Using VASP 6.6.1 with r2SCAN, we search for the share of O replaced by N at which the lattice parameter c of SnSiO4 (Cmmm) equals 2.949 Å to within 0.002 Å. Calculations can be run only at the settings 0, 6.25, 12.5 and 25 %.

A first run at 12.5 % gives a value of 2.968 Å. We are too high so far, but one point alone does not show the direction. A run at 0 % gives 2.950 Å. That lies close enough to the target of 2.949 Å, and the search is complete after two runs.